Goal: find, among 11 films with (001) faces, a crystal whose electron affinity is within 0.1 eV of 1.6 eV. The electron affinity of each candidate is calculated separately with PBE in Quantum ESPRESSO 7.5.

The table below lists the band gap of every candidate, taken from earlier calculations.

| candidate | crystal structure | film | band gap (eV) |
|---|---|---|---|
| KBr(001) | rock salt | 6.7 Å | 4.4 |
| MgSiO3(001) | C2/c | 7.4 Å | 2.6 |
| TlBr(001) | rock salt | 10.2 Å | 2.6 |
| GeSnO4(001) | P2_1/c | 5.1 Å | 1.1 |
| ZrHfO4(001) | P2_1 | 15.9 Å | 2.7 |
| Ba2TiO4(001) | I4/mmm | 6.7 Å | 1.9 |
| Cd2P3Cl(001) | C2/c | 3.8 Å | 1.6 |
| SrZrO3(001) | Pnma | 11.7 Å | 3.8 |
| YN(001) | rock salt | 9.8 Å | 0.3 |
| Ba2PbO4(001) | I4/mmm | 20.1 Å | 1.2 |
| BaO2(001) | I4/mmm | 13.8 Å | 2.4 |

For films with (001) faces, earlier results indicate that the electron affinity is mostly smaller where the band gap is larger. The choice of candidates follows this trend.

The first candidate is TlBr(001), with an electron affinity of 2.9 eV.

To bring the value down, SrZrO3(001) is chosen for its larger band gap of 3.8 eV. It yields 2.0 eV.

A straight line through the last two results puts the target at a band gap of about 4.3 eV. Of the remaining crystals, KBr(001) comes nearest (4.4 eV) and gives 1.7 eV.

This value matches the target of 1.6 eV within the tolerance, so the search ends with this crystal.